## Locating the strain along [110] under uniaxial stress at which In5As4P (I-4m2) attains a given volume per atom

For In5As4P (I-4m2), the strain along [110] under uniaxial stress is sought at which the volume per atom equals 26.98 Å³ to within 0.02 Å³. The calculations employ LDA and were run in CP2K. Only the settings -1.5, 0, +1.5 and +3 % are open to calculation in the present work.

The initial run was made at 0 % and produced 27.08 Å³. Because stretching a crystal usually gives it more volume, a value that is too high indicates which side of the range to pursue. The run at -1.5 % was chosen on that basis and yields 26.97 Å³. The search is therefore complete, having required two runs in total.